This section searches 10 crystals of space group P-3m1 for an effective hole mass of 0.172 mₑ, within 0.020 mₑ. Calculations are done individually with GPAW, using WC. Values of minimum direct gap for each candidate, from earlier calculations, are listed below.

| candidate | minimum direct gap (eV) |
|---|---|
| Cd2HgF6 | 1.95 |
| SrAg2Te2 | 0.79 |
| BaMg2P2 | 1.67 |
| Ca2MgTe3 | 2.40 |
| Ca2MgSe3 | 2.71 |
| Sr3SeO2 | 1.82 |
| Ca2MgS3 | 3.23 |
| Mg3P2 | 1.76 |
| SrAg2Se2 | 0.39 |
| SrAg2S2 | 0.70 |

Among crystals of space group P-3m1, a larger minimum direct gap has mostly been found together with a larger effective hole mass in earlier results. This trend is used to select candidates. The search starts with BaMg2P2, which gives 0.325 mₑ. Since the value is above the target, SrAg2Te2 is chosen next for its smaller minimum direct gap of 0.79 eV. It yields 0.179 mₑ. This is the required crystal. The search is complete after two runs.